Finding the strain along [001] under uniaxial stress that gives Ni3PdSi2Ge2 (Pm) the wanted volume per atom

Using MACE 0.3.16 with MACE-MPA-0, I looked for the strain along [001] under uniaxial stress at which the volume per atom of Ni3PdSi2Ge2 (Pm) came to 13.604 Å³, allowing a deviation of 0.005 Å³. I was limited to runs at 0, +1, +2 and +3 %, so no intermediate settings were tried.

I started at 0 %, which gave 13.545 Å³. With the result too low, I used the fact that stretching a crystal usually gives it more volume to pick the side of the next step. +1 % gave 13.573 Å³. From a linear estimate based on the last two runs, the target lay at about +2.1 %. I used +2 %, the nearest setting available, and got 13.607 Å³. Since that was close enough to 13.604 Å³, no further runs were needed.